# Screening of films that contain chlorine for a wanted ionisation energy

Among 15 films that contain chlorine, one with an ionisation energy of 5.924 eV, within 0.100 eV, is sought. The ionisation energy is calculated for one candidate after another with PBE0@PBE in GPAW 26.7.0. The crystal structures had been relaxed beforehand with PBEsol. The band gap of each candidate is known from earlier calculations and is listed below.

```
candidate          crystal structure                     film  band gap (eV)
BaPbH2Cl2(100)                     –   9 Å, Pb at the surface           3.63
Na2BrCl(110)                  P4/mmm                   11.5 Å           6.62
BaSrH2Cl2(100)                     –   9 Å, Sr at the surface           5.89
Rb2LiRhCl6(10-10)              P-3m1                   11.9 Å           4.18
RbKCl2(11-20)                   R-3m                    4.5 Å           6.52
ZnCl2(100)                    Pna2_1                    6.4 Å           6.70
LiAgCl2(11-20)                  R-3m                    3.7 Å           6.13
K2PtCl6(110)                   Fm-3m                    6.9 Å           4.27
KCl(001)                   rock salt                    9.3 Å           6.98
RbBa2PCl2(11-20)               P-6m2                    4.5 Å           2.45
Rb4HCl3(110)                  P4/mmm                    9.7 Å           4.46
AgCl(001)                  rock salt                   16.3 Å           3.22
Mg2PCl(11-20)                  P-6m2                    9.0 Å           3.35
NaAgCl2(001)                       –  11 Å, Na at the surface           4.02
AgBiSCl2(100)                   Cmcm                    4.0 Å           3.93
```

Earlier results for films that contain chlorine show that a larger band gap mostly goes with a higher ionisation energy. This is used to guide the choice.

The search starts with ZnCl2(100), giving 8.893 eV. The value lies above the target. The next candidate, Mg2PCl(11-20), has a smaller band gap (3.35 eV) and yields 5.917 eV. The target value of 5.924 eV is reached with this crystal, after two runs in total.